## Finding a target effective electron mass among crystals of two elements

There are 11 crystals of two elements to choose from, and the goal is an effective electron mass of 0.152 mₑ within 0.010 mₑ. Candidates are calculated in turn with PBEsol in Elk. These runs start from structures that had already been relaxed with r2SCAN.

The table lists the minimum direct gap for each candidate, as obtained in earlier calculations.

```
candidate    structure  minimum direct gap (eV)
CsF          rock salt                     5.66
GaN        zinc blende                     1.72
BaS          rock salt                     2.22
PbS          rock salt                     0.33
SrS          rock salt                     2.84
SnC        zinc blende                     0.72
CaS          rock salt                     3.06
CsI          CsCl type                     3.72
SiC        zinc blende                     4.46
LiF          rock salt                     9.23
LiBr         rock salt                     4.87
```

For crystals of two elements, earlier results link a larger minimum direct gap to a larger effective electron mass in most cases. This is used to pick the next candidate. I started with SnC and got an effective electron mass of 0.072 mₑ. That is too low, so the next pick has a larger minimum direct gap: GaN, with 1.72 eV. It gives 0.157 mₑ. This is close enough to 0.152 mₑ, and the search ends here after two runs.